## Search over pressure for the density of V3Si (Pm-3n)

The question was at which pressure the density of V3Si (Pm-3n) reached 5.87 g/cm³, within 0.02 g/cm³. It was answered with PET-OMat-S calculations in UPET. Runs were available for 0, 3, 6, 9 and 12 GPa, and only for these.

Starting at 9 GPa, the calculation returned 6.05 g/cm³. The value so far was too high. Because pressure raises the density, the next run used 3 GPa, which gave 5.88 g/cm³. Since this met the target within the tolerance, the search was complete after two runs.